The goal is a band gap of 0.563 eV for Rb2CdPbCl6 (P4/mmm), within 0.020 eV, by adjusting the pressure. The runs below were done with PBE in GPAW. Before these calculations, the structures had been relaxed with a different method, PBEsol. The set of settings is fixed at 0, 1.5, 3 and 4.5 GPa, and runs outside that set are not possible.

A first run at 0 GPa comes out at 1.002 eV. The first run used a setting at one end of the range, and its value came out too high. That leaves only the settings on one side, so the next run uses 3 GPa. It gives 0.690 eV. The linear estimate from the last two runs is about 4.2 GPa. The nearest setting I can use is 4.5 GPa, and it gives 0.560 eV. This result is close enough to 0.563 eV, and the search ends after three runs.